Which of the crystals of space group P-4m2 that contain chlorine has the volume per atom we need

The question was which of these 12 crystals of space group P-4m2 that contain chlorine reaches a volume per atom of 12.0 Å³, give or take 0.8 Å³. I worked through them one by one with PBEsol in VASP. The table below gives the mean atomic mass of each candidate, known before the search.

| candidate | mean atomic mass (u) |
|---|---|
| Ni2NCl | 41.71 |
| Cs2Sn2Br3Cl3 | 84.93 |
| Cs2Ge2Br3Cl3 | 75.71 |
| Cu2ICl | 72.36 |
| Zn2NCl | 45.05 |
| Cs2Pb2Br3Cl3 | 102.63 |
| K2Ge2Br3Cl3 | 56.95 |
| Ca6As2I2Br3Cl | 65.66 |
| Cs2Sr2Br3Cl3 | 78.71 |
| ZrPCl | 52.55 |
| Sn2NCl | 71.72 |
| Tl2Ge2Br3Cl3 | 90.01 |

Earlier results for crystals of space group P-4m2 that contain chlorine show that those with a higher mean atomic mass mostly have a larger volume per atom, so I used that to guide my choice.

1. I began with Cs2Pb2Br3Cl3 and found a volume per atom of 38.0 Å³.
2. The result exceeded the target, and a candidate with a lower mean atomic mass was chosen, Ni2NCl at 41.71 u. This gave 12.4 Å³.

So this is the crystal I was looking for, and I stopped after two runs.